Among 11 films with (010) faces that contain oxygen, one with an ionisation energy of 6.764 eV to within 0.100 eV is sought. Candidates are calculated one after another, using PBEsol in VASP 6.6.1.

The candidates and their mean nearest-neighbour distance, known from earlier calculations, are as follows.

| candidate | crystal structure | film | mean nearest-neighbour distance (Å) |
|---|---|---|---|
| MgCd3O4(010) | Amm2 | 12.9 Å | 2.056 |
| Au2O3(010) | Fdd2 | 12.8 Å | 1.971 |
| Sc2TiSiO7(010) | Cm | 8.7 Å | 1.773 |
| In2SiSnO7(010) | Cm | 4.4 Å | 1.849 |
| Hf2In2O7(010) | C2/m | 4.5 Å | 1.979 |
| TiO2(010) | Pbca | 9.2 Å | 1.846 |
| TaVCdO6(010) | Cm | 3.7 Å | 1.824 |
| Mg3ZnO4(010) | C2/m | 4.5 Å | 2.029 |
| Mg5ZnO6(010) | Cmmm | 19.0 Å | 2.100 |
| KClO3(010) | P2_1/m | 11.2 Å | 1.739 |
| TaAlO4(010) | Pbcn | 5.6 Å | 1.802 |

The selection relies on a trend seen in earlier results for films with (010) faces that contain oxygen: a larger mean nearest-neighbour distance mostly accompanies a lower ionisation energy.

The first candidate is Mg3ZnO4(010), with a calculated ionisation energy of 4.313 eV.

This is below the target, so a crystal with a smaller mean nearest-neighbour distance is taken next: Sc2TiSiO7(010), with a mean nearest-neighbour distance of 1.773 Å. It gives 6.416 eV.

As the result lies below the target, KClO3(010) is chosen next for its smaller mean nearest-neighbour distance of 1.739 Å. It yields 6.788 eV.

This meets the target within the tolerance, and the crystal sought is thus identified.